At which biaxial strain in its plane does the film height of WMoO6 (single layer) reach 6.307 Å, within 0.020 Å? I answer this question with PBE calculations in GPAW 26.7.0. For this question, I am limited to -2.4, -1.2, 0, +1.2 and +2.4 %.

My first run is at +1.2 %. The result is 6.383 Å.

Since the result lies above the target and one run says nothing about the direction, I add a run at 0 %, which gives 6.467 Å.

If I draw a straight line through the last two results, it meets the target near +2.3 %. I run the closest available setting, +2.4 %, and obtain 6.313 Å.

The result is close enough to the target, so I end the search after three runs.